The question is simple to state: what pressure gives Si3Ge2Sn3 (R3m) a lattice parameter c of 41.034 Å, to within 0.020 Å? Calculations with MACE-MPA-0 in MACE 0.3.16 provide the answer. The settings at which I am able to carry out runs are 0, 0.5, 1, 1.5 and 2 GPa.

A run at 1 GPa comes first, and it yields 41.211 Å. My result is too high at this point. Since pressure usually shortens the lattice parameters, the next setting should be 1.5 GPa. It gives 41.115 Å. If I draw a straight line through the last two results, it meets the target near 1.92 GPa. I run the closest available setting, 2 GPa, and obtain 41.023 Å. That is close enough to the target of 41.034 Å, and I stop after three runs.